Target: a Fermi velocity of 2.801 ×10⁵ m/s for NiPd (R-3m), within 0.002 ×10⁵ m/s. Variable: biaxial strain in the (0001) plane. Method: PBE in VASP. Runs are available only at -1.5, -0.75, 0, +0.75 and +1.5 %.

The first run, at 0 %, gives 2.811 ×10⁵ m/s. The value is too high, and one run does not show the direction. A second run at +0.75 % gives 2.800 ×10⁵ m/s. The result lies within tolerance. Total: two runs.